We want to find the pressure at which Ge (diamond) has a density of 5.54 g/cm³, within 0.07 g/cm³. The runs are done with PBEsol in the unnamed plane-wave code. Keep in mind that calculations are available only at -2, -1, 0, 1.8, 4.2, 9, 18, 30, 45 and 60 GPa, so the answer has to be one of these settings.

At 0 GPa, the first calculation yields 5.28 g/cm³. So far the result is too low. Recall that pressure raises the density. Following that, we try 4.2 GPa next and obtain 5.58 g/cm³. This is within the tolerance, so the search stops here. If we interpolate between the runs, we expect precisely 5.54 g/cm³ at about 3.64 GPa.